Here the search runs over crystals, not settings: 9 crystals of space group I4/m that contain silver, each calculated in turn with PBEsol in VASP, until one has a formation energy of -0.239 eV/atom within 0.020 eV/atom.

We already have the mean atomic mass for all of them, as listed below.

| candidate | mean atomic mass (u) |
|---|---|
| Ba2AgSbO6 | 60.03 |
| ScAg4 | 95.29 |
| CoAg4 | 98.08 |
| NbAg4 | 104.88 |
| NiAg4 | 98.03 |
| Ag4TeS5 | 71.94 |
| Ag4TeSe5 | 95.39 |
| TaAg4 | 122.49 |
| Ag4Rh | 106.88 |

Earlier results for crystals of space group I4/m that contain silver show that those with a higher mean atomic mass mostly have a higher formation energy. We use this to guide the choice.

Candidate one is NbAg4, and its formation energy is 0.278 eV/atom. That is too high, so the next crystal should have a lower mean atomic mass: ScAg4, with 95.29 u. It gives -0.231 eV/atom. This is the crystal we were looking for.